A series of MACE-MPA-0 calculations with MACE was used to identify the share of Ge replaced by Si at which the transverse speed of sound of Ge (diamond) comes to 2.9 km/s, within 0.1 km/s. Calculations are available only at the following settings: 0, 25, 62.5, 87.5 and 100 %.

The first run, at 62.5 %, gives 3.6 km/s. The result is too high. Because one run does not reveal the trend, a further calculation at 87.5 % was carried out, giving 4.2 km/s.

From a linear estimate based on the last two runs, the target should be reached near 33 %. The run at 25 %, the nearest available setting, gives 3.1 km/s. The direction was correct but the step too small, and a further run at 0 % yields 2.9 km/s. With the target of 2.9 km/s reproduced within the tolerance, the search is complete.